The band gap of Zn5CdS6 (Cm) should come to 1.706 eV, within 0.010 eV. I search over the biaxial strain in the (100) plane, with PBE in VASP. I have no settings other than 0, +0.8, +1.6 and +2.4 % to work with.

I begin with 0 % and get 1.770 eV. I started at one end of the available settings and the value was too high. Every remaining setting lies on one side. With +0.8 % the value is 1.744 eV.

The last two points, joined by a straight line, put the target near +1.97 %. Closest available: +1.6 %. It gives 1.669 eV. The results for +0.8 % and +1.6 % lie on either side of 1.706 eV, and these two settings are neighbours. Both are outside the tolerance, so the search stops here. +1.6 % comes closest, with 1.669 eV. A linear estimate gives +1.21 % for the target.